Among 10 crystals that contain phosphorus, one with an effective hole mass of 1.282 mₑ within 0.040 mₑ is sought. Each candidate is calculated separately using rev-vdW-DF2 in Quantum ESPRESSO.

For each candidate, the band gap is already known from earlier calculations and is shown in the table.

```
candidate  structure  band gap (eV)
AlB3PN3        P-6m2            0.4
AlSiPS          P3m1            0.9
Ga2PF            R3m            0.8
AgPO3            R3m            1.2
P2S3          P2_1/c            2.0
PCl2             P-1            2.1
B4PN3           Imm2            1.4
Ga2PI            R3m            0.5
PBr2             P-1            1.8
AlSnPS          P3m1            0.7
```

Earlier results for crystals that contain phosphorus show that those with a larger band gap mostly have a larger effective hole mass. This was used to guide the choice.

The first candidate is B4PN3, with an effective hole mass of 0.778 mₑ. Since the value is too low, the next candidate should have a larger band gap. PBr2 (1.8 eV) is chosen and gives 1.300 mₑ. This is the crystal being searched for, and the search ends after two runs.